# The maximum zone-centre phonon frequency without LO shift of crystals of space group R-3m and the search for a match

Calculations with PBE+D3(BJ), run in VASP, are used here to find which of 10 crystals of space group R-3m has a maximum zone-centre phonon frequency without LO shift of 331 cm⁻¹, within a tolerance of 6 cm⁻¹, testing one candidate at a time.

For each of the candidates, the mean nearest-neighbour distance is known from previous calculations:

\begin{tabular}{lr}
\hline
candidate & mean nearest-neighbour distance (Å) \\
\hline
Bi2Te2S & 3.010 \\
LiBiBr4 & 2.877 \\
LiAsBr4 & 2.722 \\
HfIN & 2.441 \\
CsNaF2 & 2.591 \\
Zn2N & 2.121 \\
Ca2P & 2.810 \\
Y2Se3 & 2.791 \\
KNaF2 & 2.446 \\
CdBr2 & 2.798 \\
\hline
\end{tabular}

Earlier results for crystals of space group R-3m show that those with a larger mean nearest-neighbour distance mostly have a lower maximum zone-centre phonon frequency without LO shift. This trend guides the choice among the candidates.

Starting with Bi2Te2S, we find a maximum zone-centre phonon frequency without LO shift of 192 cm⁻¹. Since the value falls short, the search moves to LiAsBr4, whose mean nearest-neighbour distance of 2.722 Å is smaller. It gives 244 cm⁻¹. Too low, so we move to a smaller mean nearest-neighbour distance. The choice is CsNaF2, whose mean nearest-neighbour distance is 2.591 Å, and its result is 266 cm⁻¹. Following a straight line through the latest pair of results gives a mean nearest-neighbour distance of about 2.204 Å. At 2.121 Å, Zn2N is the closest candidate left, and it gives 331 cm⁻¹. The value now falls within the accepted range around the target, so this is the crystal the search was after.